Target: Grüneisen parameter of 0.6, tolerance 0.1, among 10 crystals of two elements. Grüneisen parameter is computed per candidate, using PBEsol in VASP 6.6.1.

Earlier calculations supply bulk modulus for all candidates, listed below.

```json
[
  {"candidate": "SiGe", "structure": "R-3m", "bulk modulus (GPa)": 81},
  {"candidate": "CdO", "structure": "wurtzite", "bulk modulus (GPa)": 103},
  {"candidate": "SiGe", "structure": "Pmma", "bulk modulus (GPa)": 82},
  {"candidate": "HfIr3", "structure": "Cu3Au type", "bulk modulus (GPa)": 311},
  {"candidate": "Ti3Sb", "structure": "Pm-3n", "bulk modulus (GPa)": 130},
  {"candidate": "ZrC", "structure": "rock salt", "bulk modulus (GPa)": 237},
  {"candidate": "CoSe2", "structure": "Pa-3", "bulk modulus (GPa)": 130},
  {"candidate": "LaC2", "structure": "I4/mmm", "bulk modulus (GPa)": 102},
  {"candidate": "InNi", "structure": "CsCl type", "bulk modulus (GPa)": 139},
  {"candidate": "NiP2", "structure": "Pa-3", "bulk modulus (GPa)": 165}
]
```

The choice follows a trend seen before in crystals of two elements. A higher bulk modulus there mostly means a larger Grüneisen parameter.

Ti3Sb is run first and gives 1.6. Result too high. Next candidate SiGe (R-3m), bulk modulus 81 GPa, lower than before. Result 0.6. That matches the target of 0.6, so this crystal is the answer. Search closed after two runs.